Target: a defect formation energy of 2.54 eV ± 0.03 eV, sought among 11 cadmium vacancies in crystals that contain selenium. Each candidate is a separate PET-OMat-S calculation in UPET 0.3.1. Previous calculations supply the maximum shift of a host atom of each candidate, shown in the table that follows.

| candidate | crystal structure | defect | max. shift of a host atom (Å) |
|---|---|---|---|
| Cd7Se2S5 | R3m | Cd vacancy (site 4 of 7), cell of 41 atoms | 0.1 |
| Cd3HgSeS3 | P3m1 | Cd vacancy (site 1 of 3), cell of 31 atoms | 0.2 |
| Cd4Se3S | P-43m | Cd vacancy, cell of 31 atoms | 0.2 |
| CdSe | wurtzite | Cd vacancy, cell of 35 atoms | 0.2 |
| Cd4Te2SeS | R3m | Cd vacancy (next to 1 S and 3 Se), cell of 31 atoms | 0.2 |
| ZnCdSeS | R3m | Cd vacancy, cell of 27 atoms | 0.2 |
| Zn3Cd3SeS5 | P3m1 | Cd vacancy (site 2 of 3), cell of 35 atoms | 0.2 |
| ZnCd3Se3S | R3m | Cd vacancy, cell of 31 atoms | 0.2 |
| Cd3Se2S | P3m1 | Cd vacancy (site 3 of 6), cell of 35 atoms | 0.1 |
| Zn3Cd2SeS4 | R3m | Cd vacancy (site 2 of 2), cell of 29 atoms | 0.2 |
| Cd2TeSe | P-4m2 | Cd vacancy, cell of 31 atoms | 0.5 |

For cadmium vacancies in crystals that contain selenium, earlier results link a larger maximum shift of a host atom to a lower defect formation energy in most cases, so candidates were chosen with this in mind.

The Cd vacancy in Zn3Cd3SeS5 is calculated first and gives 3.41 eV. With the result too high, the next choice is the Cd vacancy in Cd2TeSe, which has a larger maximum shift of a host atom (0.5 Å). The calculation gives 2.53 eV. That matches 2.54 eV closely enough, so the search stops after two runs.